Which of the crystals that contain chlorine meets the band gap requirement

This memo describes a search among 14 crystals that contain chlorine for a crystal whose band gap is 4.984 eV, within 0.200 eV. Each candidate is calculated in turn with PBE0@PBE in GPAW. Before these calculations, the structures were relaxed with PBEsol. Below is a table of the candidates and their known mean atomic mass.

```
candidate,structure,mean atomic mass (u)
K2Ca2BrCl5,Cmmm,41.55
K4ICl3,Pm-3m,48.71
SeICl,R-3,80.44
Cd4P6ICl,C2,66.49
Li5BrCl4,Immm,25.64
Cs3LuBr3Cl3,R3m,91.98
BaCSNCl,P2_1/m,46.17
Cs2Pb2Br5Cl,Fmm2,111.52
Ca2BrCl3,P-6m2,44.40
Cs4IClF2,P4/m,91.50
Na4AgCl5,Immm,37.71
K2ReCl6,Fm-3m,53.01
Ba2ClF3,Pn-3m,61.18
CsClO3,Pnma,43.27
```

Earlier results for crystals that contain chlorine show that those with a higher mean atomic mass mostly have a smaller band gap. This guides the choice of candidates.

The search begins with Cd4P6ICl. Its band gap is 2.487 eV.

The result is below the target. We therefore move to a crystal with a lower mean atomic mass, namely Na4AgCl5 (37.71 u), which gives 5.031 eV.

With this result, the search for a crystal near 4.984 eV is complete.